Goal: find, among 10 crystals of space group Pmm2 that contain palladium, a crystal whose maximum atomic spin moment is 3.59 μB give or take 0.10 μB. Method: PBEsol, code: VASP, one crystal per run.

For each candidate, the density of states near the Fermi level is known from earlier calculations and is given in the following table.

```
candidate    DOS within 0.2 eV of the Fermi level (states/eV per atom)
FeCo6Pd                                                          0.934
Fe2Ni3Pd2Pt                                                      0.836
CoNiPd2                                                          1.074
ZnNiPd2                                                          0.960
Mn2FePd4Pt                                                       0.848
Fe2Ni2Pd3Pt                                                      0.857
Fe2Ni3PdPt2                                                      0.867
MnCoPdPt5                                                        1.229
InNi3Pd3Sn                                                       1.138
MnFeNi3Pd3                                                       0.720
```

Earlier results for crystals of space group Pmm2 that contain palladium show that those with a higher density of states near the Fermi level mostly have a smaller maximum atomic spin moment. We use this to guide the choice among the candidates.

The first candidate is ZnNiPd2. Its maximum atomic spin moment comes out as 0.34 μB. The result is below the target. We move to a lower density of states near the Fermi level and pick MnFeNi3Pd3 (0.720 states/eV per atom), which gives 3.60 μB. The result lies within the tolerance, so this crystal is the one we wanted.